**Tuning the volume per atom of Ba2ZrTiO6 (P4/mmm) by biaxial strain in the (110) plane**

This entry seeks the biaxial strain in the (110) plane at which Ba2ZrTiO6 (P4/mmm) has a volume per atom of 13.673 Å³. A deviation of 0.040 Å³ is accepted. The runs use rigid-ion Morse in LAMMPS. The permitted settings are -2, -1, 0, +1 and +2 %. Runs at other settings are not possible.

A first calculation at +1 % yields 14.034 Å³. The value so far is too high. It is known that stretching a crystal usually gives it more volume. The next setting is chosen on the side this points to. That setting is 0 %. It gives 13.852 Å³. Drawing a straight line through the last two results gives about −1.0 %. The closest setting available is −1 %. It yields 13.674 Å³. This value counts as a match for the target of 13.673 Å³. The search ends here.